Among 10 films that contain aluminium, we look for one whose surface energy comes to 2.348 J/m² within 0.050 J/m², calculating the surface energy with PBEsol in SIESTA for one candidate after another.

Previous calculations have already established the mean nearest-neighbour distance of the candidates, and these values are listed here.

\begin{tabular}{lrrr}
\hline
candidate & crystal structure & film & mean nearest-neighbour distance (Å) \\
\hline
Al2NiRh(110) & P4/mmm & 4.2 Å & 2.487 \\
Al5Co(001) & P2/m & 13.0 Å & 2.584 \\
Al3Ni(11-20) & R-3m & 4.3 Å & 2.511 \\
AlCoCu(110) & half-Heusler & 3.9 Å & 2.375 \\
Al2In(10-10) & CdI2 type & 10.6 Å & 2.838 \\
LiAlO2(11-20) & R-3m & 5.6 Å & 1.867 \\
InAlN2(10-10) & R-3m & 5.4 Å & 1.968 \\
AlP(10-10) & wurtzite & 6.7 Å & 2.322 \\
LaAlGe(110) & I4\_1md & 7.7 Å & 2.698 \\
Zn2Al5(100) & C2/m & 9.4 Å & 2.692 \\
\hline
\end{tabular}

Earlier results for films that contain aluminium show that those with a larger mean nearest-neighbour distance mostly have a lower surface energy. This guides the choice among the candidates.

The first candidate is AlCoCu(110), whose surface energy comes out as 1.604 J/m². As the last result is too low, we move to InAlN2(10-10), whose mean nearest-neighbour distance is smaller at 1.968 Å, and obtain 2.099 J/m². This is too low, so a crystal with a smaller mean nearest-neighbour distance comes next: LiAlO2(11-20), whose mean nearest-neighbour distance is 1.867 Å. It gives 2.359 J/m². With this value inside the tolerance, the crystal in question has been found.